At which pressure does the lattice parameter b of AlGa2InSb4 (Cm) reach 4.40 Å, within 0.01 Å? PBEsol calculations in Quantum ESPRESSO 7.5 answer this. The available settings are 0, 1.5, 3, 4.5 and 6 GPa, and no others.

The run at 1.5 GPa comes first and returns 4.36 Å.

So far the result is too low, and pressure usually shortens the lattice parameters. The search therefore moves to 0 GPa and obtains 4.40 Å. The result is close enough to 4.40 Å, and the search ends here.